## Crystals of space group P-6 that contain germanium screened for a target volume per atom

Which of 14 crystals of space group P-6 that contain germanium has a volume per atom of 15.79 Å³, to within 0.10 Å³? Candidates are calculated one after another with r2SCAN in VASP. The following table lists the candidates together with their mean atomic mass, which is already known.

```
candidate    mean atomic mass (u)
Ir6Si2Ge                      142
Ge3Sn3N8                       49
Pd6SiGe2                       90
Pd4SiGe                        88
Ti3Co3SiGe2                    55
Ga2Pt6Ge                      154
Ti3Co3Si2Ge                    50
Ni3Pd3Si2Ge                    69
Hf3Ge3N8                       62
Pt6SiGeSn                     154
Nb3Co3Si2Ge                    65
Si3Ge3N8                       30
Pd3Pt3Si2Ge                   115
Hf3Rh3SiGe2                   113
```

The search is guided by earlier results for crystals of space group P-6 that contain germanium: in these, a higher mean atomic mass is mostly accompanied by a larger volume per atom.

Calculated first, Hf3Ge3N8 gives a volume per atom of 14.58 Å³.

Too low. The search turns to Pd6SiGe2, whose mean atomic mass of 90 u is higher, and finds 14.85 Å³.

With the value too low, Hf3Rh3SiGe2 is chosen next for its higher mean atomic mass of 113 u. The calculation returns 16.06 Å³.

The search ends here without a match. Judging by the results obtained so far and by the rule that guided the search, the crystal sought should have a mean atomic mass between 90 u and 113 u, yet none of the candidates not yet computed falls within that interval. The closest value found was that of Hf3Rh3SiGe2, at 16.06 Å³.